For GaB5P3N3 (P3m1), the question is which pressure gives a density of 3.802 g/cm³ within 0.006 g/cm³. Each run is an r2SCAN+D3(BJ) calculation in VASP 6.6.1. Calculations are available only at 0, 1.5, 3 and 4.5 GPa.

The first run, at 0 GPa, gives 3.675 g/cm³. So far the value is too low. It is known that pressure raises the density. Accordingly 3 GPa is tried next and yields 3.766 g/cm³. The last two results, joined by a straight line, point to about 4.2 GPa. At 4.5 GPa, the nearest setting, the result is 3.804 g/cm³. The result meets the target of 3.802 g/cm³ within the tolerance. The search is complete.